Which of the crystals that contain tantalum has the density of states near the Fermi level we want

Here we have 13 crystals that contain tantalum, and we want the one whose density of states near the Fermi level is 0.163 states/eV per atom, within 0.030 states/eV per atom. We'll compute density of states near the Fermi level candidate by candidate with PBEsol in FLEUR. The geometries come from an earlier relaxation with r2SCAN.

The table below gives the mean atomic mass for all candidates, known in advance.

| candidate | structure | mean atomic mass (u) |
|---|---|---|
| HfTaGe2 | P4/mmm | 126.17 |
| TiTa2Nb2Ru5 | P4/mmm | 110.09 |
| TaWMoP3 | Amm2 | 92.28 |
| ZrTaCo4Si4 | Cmmm | 62.02 |
| Ta3Cr5 | P4/mmm | 100.35 |
| TiTa2W2C5 | I4/mmm | 83.75 |
| TaSiC2 | Pmm2 | 58.26 |
| TaNb4N5 | Amm2 | 62.26 |
| Ta2Nb2VC5 | R3m | 65.87 |
| TaNb2Al2W3 | C2 | 121.53 |
| ZrTa2N3 | P-3m1 | 82.52 |
| Ta2AlCu | Pmmm | 113.11 |
| TaAl3 | I4/mmm | 65.47 |

In crystals that contain tantalum, the trend from earlier results is that the density of states near the Fermi level is mostly higher where the mean atomic mass is higher. We'll let that guide the choice.

We start with TaNb4N5, and its density of states near the Fermi level comes out at 0.110 states/eV per atom. Too low. Next is TaAl3, whose mean atomic mass is higher at 65.47 u, and it gives 0.170 states/eV per atom. That's within the tolerance of the target, so we have found our crystal.